# A crystal of the required substitution energy among cadmium-doped crystals

Using MACE-MPA-0 in MACE, we calculated the substitution energy of one candidate at a time, looking among 13 cadmium-doped crystals for a value of 3.177 eV within 0.090 eV. The table below lists the distance to the site's neighbours of each candidate, taken from earlier calculations.

| candidate | crystal structure | defect | mean distance to neighbours (Å) |
|---|---|---|---|
| Al3In2AsP4 | Imm2 | Cd-doped, cell of 30 atoms | 2.603 |
| AlGaGeO5 | Pc | Cd-doped, cell of 32 atoms | 2.266 |
| LiAgF2 | I-42d | Cd-doped, cell of 32 atoms | 2.164 |
| AlMoB | Cmcm | Cd-doped, cell of 30 atoms | 2.525 |
| BaGaCuP2 | I-4m2 | Cd-doped, cell of 25 atoms | 2.627 |
| InSb | zinc blende | Cd-doped, cell of 32 atoms | 2.856 |
| Sc2GaInO6 | R3 | Cd-doped, cell of 40 atoms | 2.349 |
| SrLiSbS3 | P2_1/c | Cd-doped, cell of 24 atoms | 2.670 |
| BaCaSb4 | Pm | Cd-doped, cell of 24 atoms | 2.996 |
| AlGaFeCo | P4mm | Cd-doped, cell of 32 atoms | 2.608 |
| Nb3Bi | Pm-3n | Cd-doped, cell of 32 atoms | 2.993 |
| InAgAu3 | P3m1 | Cd-doped, cell of 30 atoms | 3.104 |
| Mg3TeSeS | P3m1 | Cd-doped, cell of 24 atoms | 2.669 |

Among cadmium-doped crystals, earlier results showed that the substitution energy was mostly lower where the distance to the site's neighbours was larger. The search followed this trend.

Starting with Cd-doped Nb3Bi, we found a substitution energy of 0.695 eV.

The last value fell short of the target, so Cd-doped AlGaGeO5, with its smaller distance to the site's neighbours of 2.266 Å, was calculated next, giving 3.209 eV.

This crystal met the target within the tolerance, and the search ended after two runs.